## Searching among crystals of space group P6_3/mcm for a crystal with a chosen density

The aim is to find which of 16 crystals of space group P6_3/mcm has a density of 7.42 g/cm³, within 0.20 g/cm³, calculating one candidate at a time with MACE-MPA-0 in MACE 0.3.16. Below, each candidate is listed with its known mean atomic mass.

| candidate | mean atomic mass (u) |
|---|---|
| Hf5Si3 | 122.09 |
| Nb5N6 | 49.87 |
| Zr3Mo2Si3 | 68.73 |
| In2CO3 | 48.27 |
| Hf3Cr2Al3 | 90.05 |
| Ta3SnTe6 | 142.72 |
| Hf3Nb2Al3 | 100.28 |
| Zr5Si3 | 67.55 |
| Ta5Si3 | 123.63 |
| Sc5Sn3 | 72.61 |
| Hf3Ta2Al3 | 122.29 |
| Sc5Ga3 | 54.24 |
| Zr5Sn3 | 101.53 |
| La5Pb3 | 164.52 |
| Zr5Bi3Sb | 133.87 |
| Ti5Ge3 | 57.15 |

Among crystals of space group P6_3/mcm, a higher mean atomic mass has mostly gone with a higher density in earlier results, and the choice here follows this. A first calculation on La5Pb3 yields 7.83 g/cm³. Since the result is above the target, Ta3SnTe6 is chosen next for its lower mean atomic mass of 142.72 u. Its result is 7.99 g/cm³. That is further from the target than before, so the mean atomic mass of Ta3SnTe6 did not predict it well. The search continues. Since the result is above the target, Zr5Bi3Sb is chosen next for its lower mean atomic mass of 133.87 u. Its result is 9.51 g/cm³. This moved away from the target. Clearly mean atomic mass is not the only factor, as Zr5Bi3Sb shows, and the search continues. Since the result is too high, Zr5Sn3 is chosen next for its lower mean atomic mass of 101.53 u, and it gives 7.30 g/cm³. The search is complete after four runs, since this crystal meets the target.